# Biaxial strain in the (001) plane and the strain normal to the plane of Si2GeC (P-4m2)

This section determines the biaxial strain in the (001) plane at which the strain normal to the plane of Si2GeC (P-4m2) reaches 1.6 %, within 0.2 %. The question is answered by calculations with LDA in SIESTA. Only the settings -2, -1, +1 and +2 % are accessible to calculation.

The search begins at +2 %, where the result is -1.7 %.

It is known that a crystal that is stretched in a plane usually gets thinner across it. As the value at this stage is too low, the search proceeds to -1 %, which gives 0.7 %.

A linear estimate based on the last two results places the target near -2.1 %. The run is therefore made at -2 %, the closest available setting, and yields 1.7 %.

This result meets the target of 1.6 %: at -2 %, the value is 1.7 %. The search required three runs in total.